**Worked exercise: searching crystals that contain nitrogen for a given density**

Calculations with SCAN in GPAW 26.7.0, one candidate at a time, are used to find which of 10 crystals that contain nitrogen has a density of 3.6 g/cm³, within 0.1 g/cm³. The table below lists the candidates with their mean atomic mass, which is already known.

```
candidate          mean atomic mass (u)
TiN (rock salt)                    30.9
AlN (wurtzite)                     20.5
RbTiCuN2 (P-4m2)                   45.0
GaN (wurtzite)                     41.9
InN (wurtzite)                     64.4
Cu4BN2Cl (P4/mmm)                  41.1
GaAlN2 (P-4m2)                     31.2
ScInN2 (P3m1)                      46.9
KNO3 (R3m)                         20.2
InN (zinc blende)                  64.4
```

We can be guided by a trend seen before in crystals that contain nitrogen: those with a higher mean atomic mass mostly have a higher density.

1. Starting with InN (zinc blende), we find a density of 6.9 g/cm³.
2. We are above the target, so we move to TiN, with a lower mean atomic mass of 30.9 u. Its result is 5.4 g/cm³.
3. Since the value is too high, we look for a lower mean atomic mass. KNO3, at 20.2 u, gives 2.3 g/cm³.
4. The linear estimate from the last two results is a mean atomic mass of about 24.7 u. We take AlN, whose mean atomic mass of 20.5 u is nearest, and obtain 3.3 g/cm³.

Let us take stock. The rule behind the search, applied to the results we have, says the wanted crystal should have a mean atomic mass from 20.5 u to 30.9 u. Checking the untried candidates shows that none has a value there. The search therefore finishes without a match, and the closest result is still AlN's, at 3.3 g/cm³.